**Finding the share of C replaced by Ge that gives SiC (wurtzite) a chosen volume per atom**

For SiC (wurtzite), we look for the share of C replaced by Ge at which the volume per atom equals 10.4 Å³ within 0.5 Å³. Each run uses PBEsol in the unnamed code. Our calculations admit no settings other than 0, 16.7, 50, 83.3 and 100 %.

The search opens with a run at 100 %. It yields 21.2 Å³. With the first run at the outermost setting and its value too high, all remaining settings lie on a single side. The calculation therefore continues with 83.3 %, which yields 18.9 Å³. Drawing a straight line through the last two results, we expect the target at about 22 %. The nearest setting we can use is 16.7 %, which yields 11.7 Å³. A linear estimate from the last two runs places the target near 5 %. We run at 0 %, the closest available setting, and obtain 10.3 Å³. With this value inside the tolerance, the search stops. It takes four runs in all.